In this example we wanted to know at which share of Te replaced by Se the Debye temperature of SrTe (rock salt) reached 218 K, within 3 K. We answered this with PET-OMAD-S calculations in UPET 0.3.1. We could only run calculations at 0, 25, 50, 75 and 100 %, so we limited the search to these settings.

As a starting point we chose 100 %. The result was 255 K.

We had started at one end of the range, and the result there was already too high. Because no setting lay further out on that side, the search could only continue in the other direction. The next run used 75 % and returned 245 K.

From the last two points, a straight line gave about 8 % for the target. The nearest available setting was 0 %. It gave 203 K.

We drew a straight line through the last two results. It crossed the target at about 27 %, so we ran the nearest available setting, 25 %, and got 218 K.

The value lay within the tolerance, and the search was complete after four runs.